Searching among films with (101) faces for a given surface energy

We search 10 films with (101) faces for a surface energy of 0.468 J/m², allowing a deviation of 0.080 J/m². The calculations, one candidate at a time, use PBE in GPAW 26.7.0.

The table below lists the mean nearest-neighbour distance of every candidate, taken from earlier calculations.

| candidate | crystal structure | film | mean nearest-neighbour distance (Å) |
|---|---|---|---|
| Ni2B(101) | I4/mcm | 6.5 Å | 2.03 |
| Bi2TeO2(101) | I4/mmm | 7.7 Å | 2.36 |
| NaGaSe2(101) | I4/mcm | 7.4 Å | 2.53 |
| In(101) | I4/mmm | 13.8 Å | 3.34 |
| HfO2(101) | P4_2/nmc | 11.9 Å | 2.08 |
| MnGa(101) | P4/mmm | 8.7 Å | 2.64 |
| CoNiSi4(101) | P4/mmm | 12.4 Å | 2.31 |
| CaCo2Ge2(101) | I4/mmm | 7.4 Å | 2.37 |
| Sn(101) | I4_1/amd | 17.0 Å | 2.99 |
| Co2B(101) | I4/mcm | 4.8 Å | 2.07 |

Among films with (101) faces, earlier results show that the surface energy is mostly lower when the mean nearest-neighbour distance is larger, which gives us a sensible order in which to test the candidates.

As a first candidate we take Co2B(101), which gives 2.680 J/m². Since we are above the target, the next candidate should have a larger mean nearest-neighbour distance. We choose In(101), whose mean nearest-neighbour distance is 3.34 Å, and get 0.319 J/m². Since we are below the target, the next candidate should have a smaller mean nearest-neighbour distance. We choose MnGa(101), whose mean nearest-neighbour distance is 2.64 Å, and get 1.287 J/m². Too high. A crystal with a larger mean nearest-neighbour distance should bring us closer, so we try Sn(101) with 2.99 Å, which gives 0.413 J/m². This crystal is therefore the one we were looking for, and the search ends here.